Step by step: reaching a chosen band gap in VSbC2 (single layer) by changing the biaxial strain in its plane

At which biaxial strain in its plane does the band gap of VSbC2 (single layer) reach 0.598 eV, within 0.005 eV? We answer this with calculations using r2SCAN in GPAW. Runs are available at -1.2, 0, +1.2 and +2.4 % and at no other settings.

We start at 0 % and get 0.630 eV. We are above the target, so we need a second point to see the trend. At +1.2 % we get 0.595 eV. This result is close enough to the target, so the search stops after two runs.